We searched for the pressure that brought the lattice parameter a of ZrAs (P6_3/mmc) to 3.836 Å, within 0.007 Å, using r2SCAN calculations in the unnamed plane-wave code. The available settings were 0, 4, 8 and 16 GPa, and no runs were made at other values.

Starting at 8 GPa, the calculation returned 3.749 Å. So far the value had been too low. It is established that pressure usually shortens the lattice parameters, so 0 GPa was chosen for the next run, and it gave 3.831 Å. This was close enough to the target, and we stopped the search at that point.